Matching a desired minimum direct gap within a set of crystals of space group I-4m2

Which of 8 crystals of space group I-4m2 has a minimum direct gap of 7.230 eV, within 0.200 eV? We answer this by calculating candidates one by one with PBE in CP2K 2026.2. These calculations start from structures previously relaxed with PBEsol.

The candidates and their known mean atomic mass are these:

```
candidate,mean atomic mass (u)
Y2GeS4,54.10
LaYV2O8,38.14
NbSi2BiO8,40.50
Hf2SiGeO8,48.81
LaNbSi2O8,34.66
SiO2,20.03
Hf2TiSiO8,46.74
Al6GaSb7,77.42
```

Earlier results for crystals of space group I-4m2 show that those with a higher mean atomic mass mostly have a smaller minimum direct gap. This guides the choice of the next candidate.

A first calculation for NbSi2BiO8 yields a minimum direct gap of 0.999 eV.

The result is too low. Following the rule of thumb, we pick SiO2, which has a lower mean atomic mass of 20.03 u, and obtain 7.180 eV.

That settles the search: this crystal is the one that was looked for.